This entry finds the pressure at which the mean nearest-neighbour distance of Ag3Bi2SbS6 (P-3m1) reaches 2.72 Å, within 0.01 Å. Calculations with RPBE+D3 in VASP supply each value. Only the settings 0, 1.5, 3 and 6 GPa are available for this search.

Starting at 3 GPa, the calculation gives 2.76 Å.

The current value is too high. It is known that pressure usually brings the atoms closer together. This points the search to 6 GPa, and the run there gives 2.72 Å. With this result inside the tolerance, the search concludes after two runs.